Searching crystals that contain aluminium for a target effective hole mass

This search covers 9 crystals that contain aluminium. The goal is an effective hole mass of 0.87 mₑ within 0.05 mₑ, and we calculate candidates one at a time using PBE in SIESTA 5.4.2. Before these calculations, all structures were relaxed with PBEsol. Earlier calculations give the minimum direct gap of each candidate, listed below.

```
candidate	structure	minimum direct gap (eV)
Ga3AlN4	Amm2	2.4
LuAl3O6	R3	5.2
ScAl2GaN4	P4mm	0.7
LaAl2BO6	R32	3.1
Al2GaIn4P7	R3m	1.0
AlGa2In3N6	P31m	0.7
Al4InN5	R-3m	3.4
Al5B3N8	Cm	4.4
GaAlSb2	Cm	0.8
```

In earlier results for crystals that contain aluminium, the ones whose minimum direct gap is larger mostly have an effective hole mass that is larger, so the minimum direct gap is a useful guide here.

The first candidate is ScAl2GaN4, and its effective hole mass comes out as 0.32 mₑ. Below the target. Ga3AlN4 has a larger minimum direct gap, 2.4 eV, and gives 0.45 mₑ. That is too low, so a crystal with a larger minimum direct gap is next: Al4InN5, whose minimum direct gap is 3.4 eV. It gives 0.85 mₑ. This crystal meets the requirement, which finishes the search after three runs.